Which pressure gives Al2AsP (R3m) a lattice parameter c of 19.319 Å, within 0.030 Å? Each run is an LAK calculation in VASP 6.6.1. Runs are limited to 0, 2, 4 and 8 GPa.

First run at 0 GPa: 19.450 Å. The value so far is too high. Since pressure usually shortens the lattice parameters, the next setting is 4 GPa, which gives 19.162 Å. A straight line through the last two runs reaches the target at about 1.8 GPa. Nearest available setting: 2 GPa, giving 19.299 Å. This is within the tolerance, so the search ends.